## Search over biaxial strain in the (001) plane for a target density of Zn5Te4Se (Imm2)

The task is to find the biaxial strain in the (001) plane at which the density of Zn5Te4Se (Imm2) reaches 5.55 g/cm³, within 0.01 g/cm³. This is determined by calculations with Stillinger-Weber in LAMMPS. Permitted settings for the runs: 0, +0.75, +1.5 and +2.25 %.

Run 1 at 0 % gives 5.59 g/cm³. Stretching a crystal usually lowers its density, and the value so far is too high. The next run accordingly uses +1.5 % and yields 5.52 g/cm³.

The linear estimate is +0.86 %. The next run is therefore at +0.75 %, and it gives 5.56 g/cm³. The deviation from the target is within the tolerance, which ends the search.